Finding a crystal with a given mean nearest-neighbour distance among crystals that contain scandium

We seek a crystal among 12 crystals that contain scandium with a mean nearest-neighbour distance of 1.97 Å, within 0.03 Å. The mean nearest-neighbour distance is computed for one candidate at a time. The calculations use PBEsol in the unnamed plane-wave code. The table below lists the known mean atomic mass of each candidate.

| candidate | mean atomic mass (u) |
|---|---|
| ScGeSbSe4 (I-4m2) | 79.32 |
| ScAlGa4In2S12 (P1) | 48.26 |
| Sc3Al3GaIn4BN12 (P3) | 38.49 |
| LiScO2 (P4_12_12) | 20.97 |
| YSc3InN5 (I4mm) | 40.86 |
| Sc3Al3Ga5BN12 (P31m) | 30.97 |
| ScMnNi2P2 (Pmc2_1) | 46.54 |
| Sc4Au4GeSn3 (P-43m) | 116.37 |
| ScVCd (I4mm) | 69.44 |
| Sc2In4O9 (Cm) | 46.21 |
| Sc2InBN4 (R-3m) | 33.95 |
| ScN (P4_2/mnm) | 29.48 |

Earlier results for crystals that contain scandium show a pattern. Those with a higher mean atomic mass mostly have a larger mean nearest-neighbour distance. This guides the choice. We start with Sc2InBN4. The result is 2.13 Å. The result lies above the target. So we move to a lower mean atomic mass. LiScO2, with 20.97 u, gives 1.96 Å. This matches the target of 1.97 Å. The crystal sought is found after two runs.